The pressure at which the lattice parameter c of MoC (WC type) equals 2.8044 Å within 0.0010 Å is sought. Calculations are carried out with PBE in CP2K 2026.2. Runs are possible at the following settings only: 0, 2.5, 5 and 10 GPa.

The first run is made at 0 GPa and gives 2.8239 Å.

The next setting is 5 GPa, since the value so far is too high and pressure usually shortens the lattice parameters. The run with 5 GPa returns 2.8137 Å.

From a linear estimate based on the last two results, the target is expected near 9.6 GPa. The closest setting that can be used is 10 GPa, where 2.8040 Å is obtained.

This is within the tolerance around the target of 2.8044 Å, and the search is ended after three runs.

The runs are summarized in the following table in chronological order.

| pressure (GPa) | c (Å) |
|---|---|
| 0 | 2.8239 |
| 5 | 2.8137 |
| 10 | 2.8040 |